For Mg2ZnCdO4 (P4/mmm), a density of 5.474 g/cm³ is wanted, with a tolerance of 0.020 g/cm³. The biaxial strain in the (001) plane is changed from run to run, and the density is calculated each time with PBEsol in VASP 6.6.1. Runs are restricted to a fixed set of settings, namely -3, -1.5, 0, +1.5 and +3 %.

The first run is made at 0 %, and a value of 5.653 g/cm³ is obtained.
A value that is too high has been obtained. As stretching a crystal usually lowers its density, the next run is made at +3 %. This run yields 5.461 g/cm³.
This is within the tolerance, so the search is complete.